Which biaxial strain in the (001) plane gives ZrTiO4 (P2/c) a mean nearest-neighbour distance of 1.9727 Å, within 0.0050 Å? Runs with rigid-ion Morse in LAMMPS settle the question. Calculations are available only at the following settings: -2.4, -1.2, 0, +1.2 and +2.4 %.

At 0 %, the first run yields 1.9373 Å. Because stretching a crystal usually moves its atoms apart and the value so far is too low, +2.4 % is the setting to try next. It gives 1.9886 Å. Drawing a straight line through the last two results puts the target near +1.7 %. At +1.2 %, the nearest setting, the value is 1.9625 Å. Neither +1.2 % nor +2.4 % gives a result within the tolerance, although the target of 1.9727 Å lies between their results and no setting exists between them. The closer of the two is +1.2 %, with 1.9625 Å. Linear interpolation puts the target near +1.7 %.